## A target band gap among crystals of space group P4/nmm

The task is to find, among 13 crystals of space group P4/nmm, a crystal whose band gap is 4.2 eV to within 0.1 eV. I run HSE06 calculations in PySCF for one candidate after another. Before these calculations, I relaxed the crystal structures with PBEsol.

I do not need to calculate the mean atomic mass. It is known for all candidates and listed here.

| candidate | mean atomic mass (u) |
|---|---|
| RbCaSb | 82.44 |
| CuCl | 49.50 |
| KCdBi | 120.16 |
| LaSF | 63.32 |
| KCdP | 60.83 |
| CsLiTe | 89.15 |
| RbCaAs | 66.82 |
| NaLiTe | 52.51 |
| BaIn2 | 122.32 |
| KLiSe | 41.67 |
| KCdAs | 75.48 |
| KLiS | 26.03 |
| CsRbSe | 99.12 |

Within crystals of space group P4/nmm, the earlier data show that a higher mean atomic mass usually means a smaller band gap. This guides which crystal I look at next. My first calculation is for NaLiTe, and it gives 3.1 eV. To bring the value up, I go to a crystal with a lower mean atomic mass: KLiS (26.03 u). It gives 4.2 eV. KLiS meets the target with 4.2 eV, after two runs.